## Looking through crystals of three elements for a crystal of the right minimum direct gap

The task is to pick, from 9 crystals of three elements, a crystal whose minimum direct gap is 0.73 eV, within 0.10 eV. The minimum direct gap is computed with mBJ in VASP 6.6.1, one candidate after another. Before these calculations, the structures had been relaxed with a different method, r2SCAN.

The mean atomic mass is already known for every candidate, as listed below.

```
candidate         structure  mean atomic mass (u)
MgMnO2               P2_1/m                  27.8
Sc3InN4                C2/c                  38.2
TiGeO4                 Cmmm                  30.7
YVO4                 I4_1/a                  34.0
MgTiO3                 C2/m                  24.0
InCuSe2               I-42d                  84.1
Y2Mg3P4               P-43m                  41.6
CsSnI3     cubic perovskite                 126.5
ZnPtO3                 Cmcm                  61.7
```

Earlier results show that, for crystals of three elements, those with a higher mean atomic mass mostly have a smaller minimum direct gap. The choice of candidates follows this.

1. The first candidate is Y2Mg3P4, with a minimum direct gap of 2.31 eV.
2. Since the result is too high, I moved to a crystal with a higher mean atomic mass, namely ZnPtO3 (61.7 u), which gives 2.59 eV.
3. Against the trend, ZnPtO3 ends up further from the target. That means the mean atomic mass does not account for everything. Since the result is too high, I moved to a crystal with a higher mean atomic mass, namely CsSnI3 (126.5 u), which gives 0.72 eV.

This crystal matches the target within tolerance, which ends the search.